We search 10 crystals that contain tantalum for a Debye temperature of 428 K, within 8 K. Each candidate is calculated in turn with PET-MAD-S 1.6 in UPET. For all candidates, the mean atomic mass is known in advance. It is given below.

```
candidate   structure  mean atomic mass (u)
TaNbMo2          P2/m                   116
Hf2TaC3          Immm                    96
TaPtMo2      P4_2/mmc                   142
TaNb2CN2           C2                    68
HfTaAl4         F-43m                    78
Ta3Mo           Fm-3m                   160
ZrTa6C7          C2/m                    90
TaW2Mo           Pmmm                   161
TaRu3      Cu3Au type                   121
TiTa3C2          C2/m                   102
```

In earlier results for crystals that contain tantalum, the mean atomic mass and the Debye temperature mostly move in opposite directions. A higher mean atomic mass thus points to a lower Debye temperature. This guides the choice.

The search begins with Ta3Mo, which gives a Debye temperature of 246 K. The value falls short of the target. A lower mean atomic mass is called for. TaNbMo2 has 116 u and gives 308 K. Too low. The next candidate should have a lower mean atomic mass. HfTaAl4, at 78 u, gives 476 K. The last two results define a straight line. It meets the target at a mean atomic mass of about 89 u. ZrTa6C7, at 90 u, is nearest among those left. It yields 491 K. For ZrTa6C7, the value moved away from the target, contrary to the rule of thumb. The mean atomic mass alone does not decide the result. We continue. Since the result is too high, TiTa3C2 comes next. Its mean atomic mass of 102 u is higher. The calculation gives 423 K. The crystal matches the target within the tolerance. The search ends.